Among 15 point defects in crystals that contain silicon, I looked for one with a substitution energy of 10.6 eV (within 0.2 eV), calculating candidates one by one with SevenNet-l3i5 in SevenNet. From earlier calculations, the change in volume per atom is already available for all candidates:

```
candidate   crystal structure                      defect  change in volume (%)
Si4SnC5                  P3m1  Ge-doped, cell of 40 atoms                −1.744
TiTaSi4                  Amm2  Sn-doped, cell of 30 atoms                 2.052
ScInSi2O7                  C2  Sb-doped, cell of 33 atoms                 4.039
SiGe2Pb                 P-4m2  Ga-doped, cell of 32 atoms                 0.549
RuSi                    P2_13  Tc-doped, cell of 32 atoms                −0.119
MoSi2                  I4/mmm  Ta-doped, cell of 27 atoms                 1.173
Pd4Pt2Si3                Amm2  Au-doped, cell of 36 atoms                 0.831
Si5GeN8                   I-4   S-doped, cell of 28 atoms                 4.758
Si2GeSn                  P3m1  Sb-doped, cell of 36 atoms                 0.048
NbSiC2                   P3m1  In-doped, cell of 36 atoms                 1.055
SiO2                 P4_2/mnm  Ag-doped, cell of 24 atoms                 6.895
Co3IrSi3Ge                 R3  Cu-doped, cell of 32 atoms                −0.517
SiGe                     C2/m  Co-doped, cell of 32 atoms                −0.668
ThOs2Si2               I4/mmm  Co-doped, cell of 25 atoms                −1.056
Si3GeO8                  Cmmm   F-doped, cell of 24 atoms                 1.866
```

For point defects in crystals that contain silicon, previous results indicate that the change in volume per atom and the substitution energy tend to rise together: where the change in volume per atom is larger, the substitution energy is mostly higher as well. This informs the order of candidates. The first candidate is Ta-doped MoSi2, with a calculated substitution energy of 0.3 eV. That is too low, so the next candidate should have a larger change in volume per atom: Ag-doped SiO2, at 6.895 %. It gave 10.7 eV. The result agrees with 10.6 eV, which identifies this crystal as the one sought.